The aim here is a density of 2.970 g/cm³ for SnSiO4 (P312), accurate to 0.010 g/cm³, and the setting to vary is the biaxial strain in the (0001) plane. All runs use r2SCAN in VASP. We should keep in mind that runs can only be made at the following settings: -3, -1.5, 0, +1.5 and +3 %.

The first run, at 0 %, gives 3.003 g/cm³. The value so far is too high. Since stretching a crystal usually lowers its density, the next setting should lie on the side this indicates, and so we take +3 %, which gives 2.880 g/cm³. A linear estimate from the last two runs puts the target at roughly +0.8 %. The nearest setting is +1.5 %, which gives 2.941 g/cm³. No setting delivers a result within the tolerance. The target of 2.970 g/cm³ is bracketed by the adjacent settings 0 % and +1.5 %, but neither one is close enough. We therefore report +1.5 %, with 2.941 g/cm³, as the nearest, and note that a linear estimate puts the target at about +0.8 %.